## Search among crystals that contain hafnium for a given density

Aim: find which of 13 crystals that contain hafnium has a density of 7.071 g/cm³, within 0.100 g/cm³. The density is calculated with PBE+D3(BJ) in VASP, one candidate at a time. Known mean atomic mass of the candidates:

| candidate | mean atomic mass (u) |
|---|---|
| ZrHf3Te4S4 (Cm) | 105.4 |
| HfSn2S6 (R-3) | 67.6 |
| Zr2HfTaS8 (P3m1) | 66.5 |
| HfWSe2S2 (P3m1) | 97.4 |
| HfMoSe4 (P2/m) | 98.4 |
| HfCl3 (P6_3/mcm) | 71.2 |
| HfTeS (P2_1/m) | 112.7 |
| ZrHfSnS6 (P3m1) | 64.5 |
| HfPtTe2Se2 (Pm) | 131.1 |
| HfTi4Se10 (P-3m1) | 77.3 |
| ZrHfSe2S2 (Pm) | 82.0 |
| Hf4Te3Se5 (Cm) | 124.3 |
| ZrHfTe2Se2 (Pm) | 113.8 |

For crystals that contain hafnium, earlier results link mean atomic mass and density. A higher mean atomic mass mostly comes with a higher density. The choice below follows this.

The search starts with HfCl3. Result: 4.623 g/cm³.

Below the target. Next candidate: HfTeS, with a higher mean atomic mass of 112.7 u. Result: 7.139 g/cm³.

This crystal meets the target. The search is complete.